The task is to find the pressure at which the density of CaHf2PbO6 (P4/mmm) reaches 8.481 g/cm³, within 0.010 g/cm³. We answer it with PET-MAD-S 1.6 calculations in UPET 0.3.1. Here the available settings are 0, 1.5, 3 and 6 GPa, and results exist for no others.

The search opens with a run at 3 GPa, which gives 8.554 g/cm³.

As the value we have is too high, we use the fact that pressure raises the density to decide where to go next. This points to 0 GPa, for which the calculation gives 8.417 g/cm³.

A linear estimate based on the last two runs gives about 1.4 GPa. The nearest possible setting, 1.5 GPa, yields 8.486 g/cm³.

This meets the target of 8.481 g/cm³ within the tolerance, which ends the search.